Sought is the biaxial strain in the (0001) plane at which SiO2 (P3_121) has a maximum zone-centre phonon frequency without LO shift of 1165.4 cm⁻¹ (within 0.4 cm⁻¹). Calculations with r2SCAN in the unnamed code are used for this. No settings other than 0, +1.2, +2.4 and +3.6 % are accessible for the runs.

A starting run at 0 % yields 1162.9 cm⁻¹. Too low a value was returned by the first run, made at an extreme setting. This left settings on a single side, of which +1.2 % was taken next. It gave 1165.2 cm⁻¹. With this, the target of 1165.4 cm⁻¹ is met within the tolerance, and the search is ended.